We look for the share of I replaced by Br that brings the formation energy of WAsI (Pm) to 0.084 eV/atom, with a tolerance of 0.007 eV/atom, using r2SCAN+D3(BJ) calculations in VASP. Calculations can only be run at the following settings: 0, 25, 50, 75 and 100 %.

We start at 25 %, which gives 0.100 eV/atom.

The value is too high. A second run, at 0 %, is needed to see which direction helps, and it gives 0.154 eV/atom.

That moved the value away from the target. We therefore try the other side, at 75 %, and obtain 0.028 eV/atom.

From a straight line through the two most recent points, the target lies near 42 %. At 50 %, the nearest available setting, the result is 0.082 eV/atom.

The target of 0.084 eV/atom is met within the tolerance, and the search ends here.